**Search among sheets that contain cadmium for a target ionisation energy**

Target: an ionisation energy of 7.709 eV, within 0.080 eV. Candidates: 8 sheets that contain cadmium. Each is calculated in turn with r2SCAN in VASP 6.6.1. Band gap for each candidate, from earlier calculations:

| candidate | band gap (eV) |
|---|---|
| Cd2I3Cl | 2.7 |
| CdPb2Br6 | 3.5 |
| CdPO3 | 2.0 |
| CdPSe3 | 1.4 |
| CdBi2Te4 | 1.1 |
| Cd3SiPb2Cl18 | 1.8 |
| CdCl2 | 4.7 |
| Cd2Br3Cl | 4.0 |

Earlier results for sheets that contain cadmium show that a larger band gap mostly goes with a higher ionisation energy. This guides the choice. The first candidate is CdBi2Te4. Its ionisation energy is 5.465 eV. This is too low. The next candidate is Cd2Br3Cl, whose band gap is larger, at 4.0 eV. It gives 7.665 eV. This is the one that was looked for, with the target of 7.709 eV met.